At which biaxial strain in the (11-20) plane does the volume per atom of Al2GaIn2As5 (R3m) reach 25.356 Å³, within 0.020 Å³? This was determined by CHGNet 0.3.0 calculations in the chgnet package. The available settings are limited to -3, -2, -1 and 0 %.

A first calculation at 0 % gives a value of 25.818 Å³. So far the value is too high. It is known that stretching a crystal usually gives it more volume. The search therefore continues with -2 %, and the result is 25.534 Å³. From a linear estimate based on the last two runs, about -3.3 % is expected to give the target. The calculation is therefore run at -3 % and returns 25.355 Å³. This result is close enough to the target, within the stated tolerance, and the search ends at this point.